**A target density among crystals of three elements**

Among 8 crystals of three elements, we look for a density of 8.6 g/cm³, within 0.2 g/cm³. Calculations with rev-vdW-DF2 in CP2K 2026.2 handle one candidate at a time.

For every candidate, the mean atomic mass is already known:

```
candidate  structure  mean atomic mass (u)
ZrTiN2        P4/mmm                    42
GePbAs2          R3m                   107
WMo3S8          Pmm2                    61
W3MoTe8         Imm2                   139
Zn2AlAg        F-43m                    66
Sc3GaC         Pm-3m                    43
InCuAg2         P3m1                    99
NbSiC2           R3m                    36
```

Earlier results for crystals of three elements show a pattern. Those with a higher mean atomic mass mostly have a higher density. That helps steer the search.

First up is Sc3GaC, with a result of 4.1 g/cm³. That is too low, so the next candidate should have a higher mean atomic mass. The choice is W3MoTe8, whose mean atomic mass is 139 u. It gives 8.7 g/cm³. That makes this crystal the answer. It took two runs to find it.